Which of 11 crystals that contain oxygen has a density of 5.020 g/cm³ within 0.200 g/cm³? Candidates calculated in turn with r2SCAN using the unnamed plane-wave code.

Table of candidates with mean atomic mass, known in advance:

| candidate | structure | mean atomic mass (u) |
|---|---|---|
| MgTiO3 | C2/m | 24 |
| Zr2GeSnO8 | I-42m | 42 |
| CdO | P6_3mc | 64 |
| Zn4S3O | P6_3mc | 47 |
| WMoO4 | Cmmm | 57 |
| Nb2O5 | Pmm2 | 38 |
| Ca2Co2O5 | Pbam | 31 |
| LaY3O6 | P3m1 | 50 |
| Mg3ZnSiSnO8 | R3m | 30 |
| LiTaO3 | P4/mbm | 47 |
| TaIrO4 | P2_1/c | 73 |

Guide for the search: in earlier results for crystals that contain oxygen, density mostly rises with mean atomic mass, a higher mean atomic mass going with a higher density.

1. Began with Ca2Co2O5, which gives 4.619 g/cm³.
2. To bring the result up, Nb2O5 is calculated next, with a higher mean atomic mass of 38 u. It gives 5.077 g/cm³.

This crystal fits. No further candidates checked.